# Finding the strain along [010] under uniaxial stress that gives Zr2Hf3N5 (Immm) a target mean nearest-neighbour distance

For Zr2Hf3N5 (Immm), find the strain along [010] under uniaxial stress that gives a mean nearest-neighbour distance of 2.195 Å, to within 0.004 Å. You compute each setting with PET-OMAD-S in UPET 0.3.1. Only the settings -4.5, -3, -1.5 and 0 % are available for runs.

At 0 %, the first calculation yields 2.232 Å. So far the result is too high. We know that stretching a crystal usually moves its atoms apart. This tells us which side to search, and the next run uses -1.5 %, which gives 2.222 Å.

Drawing a straight line through the last two results puts the target near -5.5 %. The run at -4.5 %, the nearest setting, gives 2.158 Å. The last two runs, joined by a straight line, suggest about -2.8 %. The closest available choice is -3 %, and it yields 2.192 Å. The value is within the tolerance, and the search ends after four runs.